Which of 9 crystals of space group Fdd2 has a maximum atomic spin moment of 6.7 μB, within 0.2 μB, is determined by calculating the maximum atomic spin moment of one candidate at a time with PBE+U in VASP.

The table below lists the volume per atom of each candidate, taken from earlier calculations.

```
candidate	volume per atom (Å³)
V2HgP2O10	11.60
NiAg2Ge2O6	14.66
NaTiNi2F10	13.70
BaVOF4	15.10
Eu2AlPd2	24.22
Eu2Pd2Ge	23.77
Rb2NiC2O6	16.49
LiTi2MnF10	14.24
TiV2TlF10	15.56
```

Earlier results show that for crystals of space group Fdd2 the maximum atomic spin moment is mostly larger when the volume per atom is larger. The choice of candidates follows this trend. For the first candidate, BaVOF4, the maximum atomic spin moment comes out as 1.1 μB. As the result lies below the target, Eu2AlPd2 is chosen next for its larger volume per atom of 24.22 Å³. It yields 6.8 μB. This lies within the tolerance, which identifies this crystal as the one sought.